### Searching among crystals of space group Amm2 for a given net spin moment per atom

Worked exercise: from a list of 12 crystals of space group Amm2, identify one with a net spin moment per atom of 0.529 μB, give or take 0.090 μB. The calculations use PBE in CP2K 2026.2 and are done one by one. Earlier calculations have provided the density of states near the Fermi level for every candidate. These are collected in the following table.

```
candidate   DOS within 0.2 eV of the Fermi level (states/eV per atom)
Zr2VIr3Si3                                                       0.51
FePdB2                                                           0.38
Hf3VCN3                                                          0.31
Co9Cu                                                            0.79
MnFeCoPt                                                         0.69
TaMnH                                                            0.45
Ti2Nb3C2N3                                                       0.61
Zr3VCN3                                                          0.37
Zr2VRu3Si3                                                       0.61
Ga2FeAg                                                          0.52
FeNiB2                                                           0.33
CaMn5Ir2                                                         0.90
```

Among crystals of space group Amm2, a higher density of states near the Fermi level has mostly gone with a larger net spin moment per atom in earlier results, and this guides which candidate to try.

The first candidate is Zr3VCN3, whose net spin moment per atom comes out at 0.120 μB. Too low, so a higher density of states near the Fermi level is wanted. We take TaMnH (0.45 states/eV per atom), which yields 0.491 μB. This is the crystal we were looking for, so the search ends here.